The question here is which biaxial strain in the (111) plane brings the density of GaMo4Se8 (F-43m) to 6.68 g/cm³, with a tolerance of 0.01 g/cm³. The runs were done with PET-OMat-S in UPET. Keep in mind that runs can be done only at -0.5, 0, +0.5 and +1 %.

The first run, at 0 %, gives 6.64 g/cm³. So far the result is too low, and stretching a crystal usually lowers its density. That points to -0.5 % as the next setting. It gives 6.68 g/cm³. This result is close enough to 6.68 g/cm³, so we stop here.